Task: among 13 films that contain magnesium, find one with a surface energy of 0.75 J/m², within 0.03 J/m². Method: PBE. Program: the unnamed code. One candidate per run. Earlier calculations give the mean nearest-neighbour distance of each candidate. The table lists them.

| candidate | crystal structure | film | mean nearest-neighbour distance (Å) |
|---|---|---|---|
| MgCdSe2(11-20) | R3m | 6.5 Å | 2.5695 |
| Mg5TeSe3S(100) | Imm2 | 6.4 Å | 2.5320 |
| MgCuO3(0001) | R-3 | 9.1 Å | 1.9343 |
| MgZn2CdO4(010) | Amm2 | 8.0 Å | 1.8542 |
| MgGeP2(010) | Pna2_1 | 8.2 Å | 2.3497 |
| Mg2ZnAg(110) | Heusler | 11.7 Å | 2.8510 |
| Mg3ZnIn2(010) | P-62m | 5.0 Å | 2.9882 |
| Mg3Zn2O5(010) | Immm | 6.4 Å | 2.1212 |
| MgZn2O3(11-20) | P3m1 | 6.5 Å | 1.9205 |
| MgGeN2(11-20) | P3m1 | 9.7 Å | 1.8699 |
| Mg2Sn2As3(11-20) | R3m | 4.0 Å | 2.7241 |
| MgSiP2(110) | I-42d | 4.1 Å | 2.2413 |
| LiMgP(10-10) | P-62m | 17.0 Å | 2.5399 |

For films that contain magnesium, earlier results link mean nearest-neighbour distance and surface energy. A larger mean nearest-neighbour distance mostly comes with a lower surface energy. The choice below follows this.

The search starts with Mg3ZnIn2(010). Result: 0.56 J/m².

This is too low. The next choice is Mg2Sn2As3(11-20), whose mean nearest-neighbour distance is smaller, at 2.7241 Å. It gives 0.34 J/m².

The result of Mg2Sn2As3(11-20) contradicts the rule of thumb. It lies further from the target. The mean nearest-neighbour distance is not the only factor. The search goes on. As the result falls short of the target, we turned to MgGeP2(010), whose mean nearest-neighbour distance is smaller (2.3497 Å). The calculated value is 0.58 J/m².

A linear estimate places the target near a mean nearest-neighbour distance of 2.0845 Å. The next candidate is Mg3Zn2O5(010) (2.1212 Å), the closest of those remaining, with a result of 0.76 J/m².

It matches 0.75 J/m² within the tolerance. The search ends with this crystal.